This entry follows a search through 11 crystals that contain boron for a band gap of 0.59 eV, within 0.10 eV. Each candidate is calculated in turn with WC, using ABINIT.

Earlier calculations give the mean nearest-neighbour distance of each candidate, listed below.

| candidate | structure | mean nearest-neighbour distance (Å) |
|---|---|---|
| B6P | R-3m | 1.7614 |
| Al3BP4 | P-43m | 2.1621 |
| SrB6 | Pm-3m | 1.8909 |
| YB2 | P6/mmm | 2.1579 |
| AlB3P4 | P-43m | 2.0511 |
| BP | zinc blende | 1.9590 |
| AlBP2 | P-4m2 | 2.1117 |
| ScBN2 | P3m1 | 1.6879 |
| GaBN2 | P3m1 | 1.6533 |
| B6As | R-3m | 1.7806 |
| YB6 | Pm-3m | 1.8191 |

For crystals that contain boron, earlier results point to a rule: a larger mean nearest-neighbour distance usually means a smaller band gap. That guides the choice of candidates.

Starting with GaBN2, we get 3.31 eV.

Since that is too high, we pick AlBP2, whose mean nearest-neighbour distance is larger at 2.1117 Å. Its result is 0.53 eV.

That matches the target of 0.59 eV, so the search ends here.